Setting the density of La2ScAlO6 (P4/mmm) through the pressure

The density of La2ScAlO6 (P4/mmm) is to be brought to 6.304 g/cm³, within 0.009 g/cm³. The required pressure is found by runs with PBEsol, done in Quantum ESPRESSO 7.5. Runs are possible only at 0, 1.5, 3 and 6 GPa.

The starting point is 0 GPa. There, 6.211 g/cm³ is found. The present value is too low. The side to search is set by a known relation: pressure raises the density. Accordingly 3 GPa is used. It yields 6.309 g/cm³. The result is close enough to 6.304 g/cm³, and the search is complete.